**Finding the biaxial strain in the (110) plane that gives LiIn2Ru (Heusler) the wanted maximum zone-centre phonon frequency without LO shift**

At what biaxial strain in the (110) plane does LiIn2Ru (Heusler) reach a maximum zone-centre phonon frequency without LO shift of 251.9 cm⁻¹, within 2.0 cm⁻¹? To find out, I run calculations with SevenNet-0 in SevenNet 0.13.0. The setup allows runs at 0, +1.5, +3 and +4.5 %, with no settings in between or beyond these.

Starting at 0 %, the calculation gives 238.9 cm⁻¹. The value from the first run, taken at an end of the range, was too low. The settings left to try all lie on the same side of it. Of these, +1.5 % is next, with a result of 251.9 cm⁻¹. That is close enough to the target of 251.9 cm⁻¹, and the search stops after two runs.